The goal is a crystal with an effective hole mass of 0.890 mₑ. A deviation of up to 0.070 mₑ is accepted. There are 12 crystals of two elements to choose from. We calculate them one by one with r2SCAN in the unnamed plane-wave code. The following table lists the band gap of the candidates. All values come from earlier calculations.

<table>
<tr><th>candidate</th><th>structure</th><th>band gap (eV)</th></tr>
<tr><td>ZnS</td><td>R3m</td><td>2.73</td></tr>
<tr><td>Cs3As</td><td>Fm-3m</td><td>1.25</td></tr>
<tr><td>Li2Te</td><td>antifluorite</td><td>2.94</td></tr>
<tr><td>ZrO2</td><td>rutile</td><td>4.13</td></tr>
<tr><td>Ga4C3</td><td>R-3m</td><td>0.52</td></tr>
<tr><td>GeS2</td><td>P6_222</td><td>1.28</td></tr>
<tr><td>Au3N</td><td>ReO3 type</td><td>0.43</td></tr>
<tr><td>InP</td><td>wurtzite</td><td>1.10</td></tr>
<tr><td>NiF2</td><td>rutile</td><td>3.03</td></tr>
<tr><td>ZnS</td><td>P6_3mc</td><td>2.72</td></tr>
<tr><td>SiGe11</td><td>Cm</td><td>0.49</td></tr>
<tr><td>BN</td><td>zinc blende</td><td>5.00</td></tr>
</table>

Earlier results for crystals of two elements show that those with a larger band gap mostly have a larger effective hole mass. This guides the choice of candidate. The first candidate is InP. Its effective hole mass comes out at 0.204 mₑ. Too low. The next candidate should have a larger band gap. Cs3As, at 1.25 eV, gives 0.850 mₑ. This is the crystal that was sought.